### Search of crystals that contain sulfur for a given formation energy

Target: formation energy of −2.682 eV/atom, tolerance 0.080 eV/atom, among 11 crystals that contain sulfur. Formation energy is computed per candidate, using SevenNet-l3i5 in SevenNet. Mean atomic mass, already available, per candidate:

| candidate | mean atomic mass (u) |
|---|---|
| Zr2SO3 (Pmn2_1) | 44 |
| Zn2SeS (P6_3mc) | 60 |
| MgTiSb2S6 (R3) | 51 |
| Mo4SeS7 (R3m) | 57 |
| La2TeSO2 (C2/m) | 78 |
| Mg5TeSe2S2 (Imm2) | 47 |
| Cd5Se2S3 (R3m) | 82 |
| Zn4Te2SeS (P4/mmm) | 78 |
| BaFe2S3 (Cmcm) | 58 |
| Hf4TeS3O20 (Pm) | 45 |
| Mg3Zn3Se2S4 (Cm) | 46 |

Earlier results for crystals that contain sulfur show that a higher mean atomic mass mostly comes with a higher formation energy. This guides the choice of candidate.

MgTiSb2S6 is run first and gives −0.761 eV/atom. The result is above target, so Zr2SO3, with a lower mean atomic mass of 44 u, is next. It gives −2.652 eV/atom. This crystal meets the target within tolerance. The search stops here.